Identifying a crystal among crystals of three elements with a required density

This brief records a search among 11 crystals of three elements for a density of 3.102 g/cm³ (tolerance 0.200 g/cm³). Each candidate is calculated in turn with VASP at the PBE+D3 level.

Each candidate is listed below together with its known mean atomic mass.

\begin{tabular}{lrr}
\hline
candidate & structure & mean atomic mass (u) \\
\hline
BaTiO3 & P4mm & 47 \\
CePt3B & P4mm & 147 \\
YNi2P2 & I4/mmm & 54 \\
MgAl2C2 & P-3m1 & 20 \\
BiClO & P4/nmm & 87 \\
BPO4 & I-4 & 18 \\
RbCdF3 & cubic perovskite & 51 \\
LaIrSi3 & I4mm & 83 \\
NaCrO2 & R-3m & 27 \\
Ti3AlC & Pm-3m & 37 \\
CaMn2P2 & P-3m1 & 42 \\
\hline
\end{tabular}

Among crystals of three elements, a higher mean atomic mass has in earlier results mostly gone together with a higher density. The search makes use of this tendency.

1. For the first candidate, Ti3AlC, the density comes out as 4.270 g/cm³.
2. The last value being too high, NaCrO2 follows, with a lower mean atomic mass of 27 u. It returns 4.341 g/cm³.
3. The value for NaCrO2 runs counter to the rule of thumb, moving away from the target. Mean atomic mass is therefore not the sole guide, and further candidates are considered. Since the value exceeds the target, the next candidate has a lower mean atomic mass. This is BPO4 (18 u), which yields 2.749 g/cm³.
4. Drawing a straight line through the last two points gives a mean atomic mass of approximately 20 u. Among the candidates not yet calculated, MgAl2C2 (20 u) is nearest, and it gives 3.009 g/cm³.

This crystal therefore meets the requirement, and the search concludes after four runs.